We seek, among 10 crystals that contain tungsten, a crystal with an elastic constant C44 of 194.8 GPa. A deviation of 6.0 GPa is accepted. Each candidate is calculated separately with PET-OMAD-S, using UPET 0.3.1.

The table below gives the formation energy of each candidate, taken from earlier calculations.

| candidate | structure | formation energy (eV/atom) |
|---|---|---|
| Ta2WN3 | P-6 | −0.9689 |
| Nb2V2WC5 | R-3m | −0.3986 |
| W2Ge3 | I4/mmm | 0.1327 |
| WMo | CsCl type | −0.0052 |
| HfWC | P3m1 | −0.4574 |
| Ta2WSi3C6 | P3m1 | 0.1209 |
| TiWC | P3m1 | −0.5405 |
| W3As4 | I4/mmm | 0.1268 |
| Ti2NbW3N6 | P3m1 | −0.9753 |
| Ti2TaW3 | P3m1 | −0.0588 |

Among crystals that contain tungsten, a higher formation energy mostly goes with a lower elastic constant C44. We use this to guide the search.

The starting candidate is HfWC. The value obtained is 87.0 GPa.

The result lies below the target. We therefore turn to a crystal with a lower formation energy: Ti2NbW3N6, at −0.9753 eV/atom. Its value is 226.1 GPa.

A linear estimate from the last two results points to a formation energy near −0.8588 eV/atom. The closest candidate left is Ta2WN3, with −0.9689 eV/atom. Its value is 193.9 GPa.

With this result the target is met. The search ends here.